## Finding a crystal among nitrogen-doped crystals that has the wanted maximum gap near the Fermi level

This entry follows a search through 12 nitrogen-doped crystals for a maximum gap near the Fermi level of 4.785 eV, within 0.070 eV. Each candidate is calculated in turn with r2SCAN, using the unnamed plane-wave code.

Earlier calculations have already provided the change in volume per atom for all candidates. They are:

```
candidate  crystal structure                     defect  change in volume (%)
TaNbO5                    Pm  N-doped, cell of 28 atoms                  0.13
AlGa7As8                  Pm  N-doped, cell of 32 atoms                 -4.08
SiO2                  P6_322  N-doped, cell of 36 atoms                  0.64
GaAlP2                   R3m  N-doped, cell of 28 atoms                 -4.49
Ni2SiO4               spinel  N-doped, cell of 28 atoms                 -0.20
Ga5InP6                   Cm  N-doped, cell of 24 atoms                 -4.14
Cd2AgCCl                P4mm  N-doped, cell of 40 atoms                  0.44
CdCu2SnS4              I-42m  N-doped, cell of 32 atoms                 -2.70
HfTiO4                P2_1/m  N-doped, cell of 24 atoms                  0.13
InGaZnO4                 R3m  N-doped, cell of 28 atoms                  0.57
ZnGa2S4                  I-4  N-doped, cell of 35 atoms                 -1.75
SrTiO3                I4/mcm  N-doped, cell of 40 atoms                  0.59
```

Among nitrogen-doped crystals, a larger change in volume per atom has mostly gone with a larger maximum gap near the Fermi level in earlier results, and the search uses that as a guide. The first candidate is N-doped Cd2AgCCl, with a maximum gap near the Fermi level of 0.760 eV. Too low. We move to a larger change in volume per atom and try N-doped SiO2 (0.64 %), which gives 4.736 eV. So this is the crystal we were looking for.